Adjustment of the band gap of AlGa3O6 (Cm) by pressure

The following runs, performed with GLLB-SC in GPAW, seek the pressure that brings the band gap of AlGa3O6 (Cm) to 5.26 eV, with a tolerance of 0.02 eV. Relaxation of the crystal structures had been carried out beforehand with PBE. Calculations are available only at the following settings: 0, 2.5, 5, 7.5 and 10 GPa.

The search begins at 0 GPa, where the result is 4.78 eV.

At the extreme setting used first, the value was too low. This leaves only the settings on one side to be tried. The run at 5 GPa gives 5.03 eV.

From the last two runs, a linear estimate puts the target at about 9.6 GPa. Of the settings available, 10 GPa lies closest, and there the result is 5.26 eV.

With this result inside the tolerance, the search is complete after three runs.